Which pressure gives GeSb2Se4 (I-4m2) the wanted mean nearest-neighbour distance

We search for the pressure that brings the mean nearest-neighbour distance of GeSb2Se4 (I-4m2) to 2.7559 Å, with a tolerance of 0.0060 Å. Each run uses PBEsol in CP2K. The calculations can be set up for the following settings and no others: 0, 2, 4, 6 and 8 GPa.

The first run, at 8 GPa, gives 2.7037 Å. So far the result is too low. We know that pressure usually brings the atoms closer together. This points to 4 GPa as the next setting, which gives 2.7538 Å. The result lies within the tolerance, and the target of 2.7559 Å is met after two runs.